Using VASP 6.6.1 at the PBE+D3(BJ) level, we search for the strain along [11-20] under uniaxial stress that brings the density of Hf2Se3S (P3m1) to 7.36 g/cm³ within 0.01 g/cm³. The accessible settings are limited to -1.2, 0, +1.2 and +2.4 %.

Initially, at +2.4 %, the value is 7.25 g/cm³. Because stretching a crystal usually lowers its density, a result that is too low points to 0 % as the next setting. This run gives 7.36 g/cm³. This lies within the tolerance of the target, so the search ends after two runs.